The question is at which volume per atom the pressure of Pd (fcc) reaches 0 GPa, within 1 GPa. I answered it with calculations using revPBE+D3(BJ) in VASP. The available runs are at 13.865, 14.16, 14.44, 15.045 and 15.635 Å³, and computing at any other setting was not possible.

I began at 15.635 Å³ and got -13 GPa.

Here the physics helps: a smaller volume means a higher pressure. With the current value too low, the search moves to 14.44 Å³, giving 0 GPa. That matches 0 GPa within tolerance, so the search is done.